## Biaxial strain in the (010) plane required for a target effective electron mass in MgTa2SnO8 (Amm2)

Target: an effective electron mass of 1.057 mₑ for MgTa2SnO8 (Amm2), within 0.004 mₑ. Variable: biaxial strain in the (010) plane. Method: PBE in GPAW. The available settings are limited to -1, -0.5, 0, +0.5 and +1 %.

At +1 % the result is 1.081 mₑ.

Run one sat at the edge of the available settings and came out too high. With one side left to search, +0.5 % is next. Result: 1.058 mₑ. The result lies within tolerance. Total: two runs.